The aim is an electron affinity of 4.02 eV for Si (diamond), with a tolerance of 0.02 eV. The required thickness of a hydrogen-capped film with (001) faces is located by a series of PBE calculations in VASP 6.6.1. The calculations were carried out on structures that had already been relaxed with PBEsol. The settings considered here are restricted to 5.4, 10.9, 16.3 and 21.7 Å.

The search is begun at 16.3 Å, where 3.96 eV is found. This value is too low, and a single run does not show in which direction to proceed, so a second run is made at 21.7 Å. It gives 4.01 eV. With this value, the target of 4.02 eV is met within the tolerance, so the search was ended after two runs.